Finding the right strain along [0001] under uniaxial stress for a target volume per atom of ZnSnO3 (R3c)

We want to find the strain along [0001] under uniaxial stress at which ZnSnO3 (R3c) has a volume per atom of 11.25 Å³, to within 0.01 Å³. The calculations use PET-OMAD-S in UPET 0.3.1. In this set of calculations, runs are possible at -0.75, 0, +0.75 and +1.5 % and nowhere in between.

A first run at 0 % comes out at 11.28 Å³. The current value is too high. From physics, stretching a crystal usually gives it more volume, so the search moves on to −0.75 %. The result is 11.25 Å³. That is within the tolerance, so the search ends here after two runs.